Target: a density of states near the Fermi level of 0.585 states/eV per atom, within 0.020 states/eV per atom, among 10 crystals that contain tellurium. Each candidate is calculated in turn with PBE+D3(BJ) in GPAW.

Known values of the volume per atom, from earlier calculations, are as follows.

<table>
<tr><th>candidate</th><th>structure</th><th>volume per atom (Å³)</th></tr>
<tr><td>PtTe2</td><td>CdI2 type</td><td>23.912</td></tr>
<tr><td>Cr4Te3Se</td><td>P4mm</td><td>20.233</td></tr>
<tr><td>GaCuSb2Te5</td><td>P3m1</td><td>26.756</td></tr>
<tr><td>ZrWTe2Se2</td><td>P2/m</td><td>23.415</td></tr>
<tr><td>HfTeS</td><td>R3m</td><td>25.383</td></tr>
<tr><td>NbWTe4</td><td>Cm</td><td>24.494</td></tr>
<tr><td>PtTeS</td><td>R3m</td><td>20.429</td></tr>
<tr><td>HfTeS</td><td>P-6m2</td><td>24.545</td></tr>
<tr><td>GaTlTeSe</td><td>R3m</td><td>29.539</td></tr>
<tr><td>NbSbTe2Se2</td><td>P-6m2</td><td>24.209</td></tr>
</table>

As earlier results for crystals that contain tellurium show, a larger volume per atom usually means a lower density of states near the Fermi level. Candidates are chosen with this in mind. A first calculation for GaCuSb2Te5 returns 0.290 states/eV per atom. With the result too low, the search moves to ZrWTe2Se2, whose volume per atom is 23.415 Å³, a smaller value. It yields 0.556 states/eV per atom. Next, PtTeS, picked for its smaller volume per atom of 20.429 Å³ because the last value was too low. It returns 0.596 states/eV per atom. Target of 0.585 states/eV per atom met. This crystal is the one the search was after.